There are 13 candidates, all crystals that contain tungsten. The goal is a formation energy of 0.357 eV/atom, with a tolerance of 0.040 eV/atom. Calculations use PBE in Quantum ESPRESSO, one crystal at a time. The mean atomic mass of all candidates is already at hand:

| candidate | structure | mean atomic mass (u) |
|---|---|---|
| TaW5 | Cmmm | 183.4 |
| HfNbWC3 | P3m1 | 81.9 |
| Hf3WO8 | Amm2 | 70.6 |
| ZrHfNb2WN5 | Imm2 | 70.9 |
| Al4W | I4/m | 58.4 |
| TaNb5W6 | Cm | 145.7 |
| Ta5W3 | Im-3m | 182.0 |
| RuWSi | P-62m | 104.3 |
| W2MoSi6 | C222 | 70.2 |
| ZrWN2 | P4/mmm | 75.8 |
| VW4Si9Ge | I4mm | 74.1 |
| Zr4WC5 | R-3m | 60.9 |
| Au6Pt6W3Mo | I4mm | 187.5 |

Earlier results cover crystals that contain tungsten. In these, the formation energy is mostly higher where the mean atomic mass is higher. The search uses this as a guide.

The first candidate is W2MoSi6. Its formation energy comes out at -0.338 eV/atom.

Too low. RuWSi, with a higher mean atomic mass of 104.3 u, comes next. It yields -0.223 eV/atom.

This undershoots. The search turns to TaNb5W6, whose mean atomic mass is higher at 145.7 u. The result is -0.052 eV/atom.

The value lies below the target. A candidate with a higher mean atomic mass is needed. Ta5W3, at 182.0 u, gives -0.057 eV/atom.

The rule of thumb fails for Ta5W3. The result moved away from the target. The mean atomic mass is only a partial guide. Being too low, the result led to the choice of Au6Pt6W3Mo, a crystal with a higher mean atomic mass of 187.5 u, which yielded 0.331 eV/atom.

The result matches 0.357 eV/atom. This crystal is the answer.